Aim: to find the pressure at which the lattice parameter a of HgO (C2/c) reaches 6.31 Å, within 0.02 Å. Method: HSE06+D3 calculations in VASP. The available settings are limited to 0, 1.5, 3, 4.5 and 6 GPa, and each run uses one of these.

An initial run at 1.5 GPa returns 6.40 Å.
The current result is too high. It is known that pressure usually shortens the lattice parameters, so the search moves to 4.5 GPa, where the value is 6.23 Å.
On a linear estimate the target lies at about 3.1 GPa. Of the settings available, 3 GPa is nearest. It gives 6.31 Å.
This is within the tolerance, and the search ends.